Crystals of space group I-42m screened for a target formation energy

The aim is to identify, among 14 crystals of space group I-42m, one whose formation energy equals -0.61 eV/atom within 0.08 eV/atom. Each candidate is calculated separately in GPAW 26.7.0 using PBEsol.

Earlier calculations provide the volume per atom for every candidate, as given in the following table.

| candidate | volume per atom (Å³) |
|---|---|
| Rb2ScInSe4 | 29.244 |
| CaTi2PbO6 | 11.611 |
| Li2CoSnS4 | 20.396 |
| Mg2ScCuS4 | 21.477 |
| CdCu2SiSe4 | 22.018 |
| ZrHf2SnSe8 | 23.482 |
| LiMg2AlSe4 | 24.674 |
| KAg2SbTe4 | 34.909 |
| ZnCu2SiSe4 | 20.854 |
| MgHg3Te4 | 34.203 |
| GeSn3O8 | 10.836 |
| KLaSn2O6 | 13.164 |
| MnAg2SnS4 | 22.575 |
| Zn2GaCuS4 | 18.899 |

In earlier results for crystals of space group I-42m, those with a larger volume per atom have, for the most part, a higher formation energy. The selection of candidates takes this into account.

1. The first candidate is Rb2ScInSe4, whose formation energy comes out as -1.17 eV/atom.
2. Too low. The search turns to KAg2SbTe4, whose volume per atom of 34.909 Å³ is larger, and finds -0.15 eV/atom.
3. Linear estimation from the two latest results points to a volume per atom near 32.354 Å³. The remaining candidate closest to this is MgHg3Te4 (34.203 Å³), for which the result is -0.32 eV/atom.

The search ends here without a match. Judging by the results obtained so far and by the rule that guided the search, the crystal sought should have a volume per atom between 29.244 Å³ and 34.203 Å³, yet none of the candidates not yet computed falls within that interval. The closest value found was that of MgHg3Te4, at -0.32 eV/atom.